Here we search for one setting. What biaxial strain in the (0001) plane brings the in-plane stress of Al4In2SbN5 (P3m1) to 6.5 GPa? We accept any result within 0.7 GPa. The runs use SIESTA with LDA. The available settings are -2, -1, +1 and +2 %. No values in between can be computed here.

The first run is at -2 %. It gives -7.2 GPa. We are too low at the moment. Recall that more stretching needs more tensile stress. This points us to -1 %, which gives -3.5 GPa. From a straight line through the last two results, we expect the target near +1.7 %. The nearest setting on offer is +2 %. There we get 6.1 GPa. The search ends here. 6.1 GPa at +2 % meets the target of 6.5 GPa.

For reference, the next table repeats each run from the text above, in the sequence in which the runs were carried out.

| strain (%) | in-plane stress (GPa) |
|---|---|
| -2 | -7.2 |
| -1 | -3.5 |
| 2 | 6.1 |